### Target Debye temperature in crystals that contain antimony

The question is which of 9 crystals that contain antimony reaches a Debye temperature of 259.17 K, with a tolerance of 9.00 K. Candidates are calculated individually with SevenNet-0 in SevenNet. For each candidate, the mean nearest-neighbour distance from earlier calculations is given below.

```
candidate   structure  mean nearest-neighbour distance (Å)
Ta3Sb           Pm-3n                                2.729
In5SbAs2P2        R3m                                2.638
AlGa7SbP7          Cm                                2.388
K2NbSbO6       P4/mmm                                2.189
B2SbAs          P-4m2                                2.151
AlGaAuSb3        Imm2                                2.690
LiSbF4           R-3m                                2.173
Al8SbP7            Cm                                2.387
LiLuRhSb        F-43m                                2.851
```

The candidates are crystals that contain antimony. For such crystals that contain antimony, earlier results link a larger mean nearest-neighbour distance with a lower Debye temperature in most cases. The choice relies on this link.

1. The first candidate is K2NbSbO6, with a Debye temperature of 653.32 K.
2. The value exceeds the target, so the search moves to a larger mean nearest-neighbour distance. LiLuRhSb, at 2.851 Å, gives 191.94 K.
3. On a linear estimate, the target corresponds to a mean nearest-neighbour distance of about 2.755 Å. Among the candidates not yet tried, Ta3Sb is closest with 2.729 Å. Its result is 290.50 K.

The search ends without a match. Judging from the results so far and the rule guiding the search, the wanted crystal should have a mean nearest-neighbour distance between 2.729 Å and 2.851 Å, but none of the remaining candidates falls in that range. The closest result was that of Ta3Sb, at 290.50 K.